### Li4Cd2GeSnS8 (Pm): finding the pressure that gives a chosen mean nearest-neighbour distance

We want to find the pressure at which Li4Cd2GeSnS8 (Pm) has a mean nearest-neighbour distance of 2.3580 Å, allowing a tolerance of 0.0010 Å. The calculations use r2SCAN in the unnamed plane-wave code. Only the settings 0, 0.5, 1 and 2 GPa were available for the runs.

At 1 GPa, the starting point, the result is 2.3512 Å.

Because pressure usually brings the atoms closer together, a result that is too low tells us which side of the range to try next. We therefore choose 0 GPa and obtain 2.3634 Å.

A straight line through the last two runs reaches the target at about 0.44 GPa. The nearest available setting is 0.5 GPa, which gives 2.3575 Å.

The search is therefore complete after three runs.